Searching films that contain indium for a given electron affinity

One at a time, 12 films that contain indium are calculated with HSE06@PBE in GPAW 26.7.0 until one has an electron affinity of 3.458 eV, within 0.050 eV. Relaxation of the structures was done first, with r2SCAN. The table lists the band gap for each candidate, taken from earlier calculations.

| candidate | crystal structure | film | band gap (eV) |
|---|---|---|---|
| AlInSbP(11-20) | R3m | 4.3 Å | 2.304 |
| Ga2In3P5(100) | C2 | 18.0 Å | 1.781 |
| In3AsP2(11-20) | P3m1 | 8.4 Å | 1.701 |
| GaIn2AsP2(010) | Imm2 | 6.1 Å | 1.090 |
| Al2InP3(100) | Imm2 | 7.9 Å | 2.246 |
| AlIn2Sb3(100) | I-4m2 | 6.9 Å | 0.659 |
| AlInAs2(100) | Pmn2_1 | 6.2 Å | 1.175 |
| LuInO3(10-11) | R-3 | 9.2 Å | 3.301 |
| KInS2(11-20) | R-3m | 3.9 Å | 3.574 |
| ZnIn2Se4(101) | I-42m | 15.3 Å | 1.774 |
| InCl(001) | Cmcm | 11.2 Å | 2.352 |
| AlIn2P3(010) | Cc | 10.5 Å | 2.179 |

For films that contain indium, earlier results link a larger band gap with a smaller electron affinity in most cases. That trend steers the choice of candidate.

For Al2InP3(100), the first candidate, the electron affinity is 3.834 eV. That is too high, so next comes a crystal with a larger band gap: LuInO3(10-11), at 3.301 eV. It gives 3.089 eV. Linear estimate from the last two results: a band gap of about 2.778 eV. The closest remaining candidate is InCl(001), at 2.352 eV. It gives 3.109 eV. That is too low, so next comes a crystal with a smaller band gap: AlInSbP(11-20), at 2.304 eV. It gives 3.381 eV. The search ended without a match. The results so far and the rule guiding the search put the band gap of the wanted crystal between 2.246 eV and 2.304 eV. No untried candidate falls in that range. The closest result was that of AlInSbP(11-20), at 3.381 eV.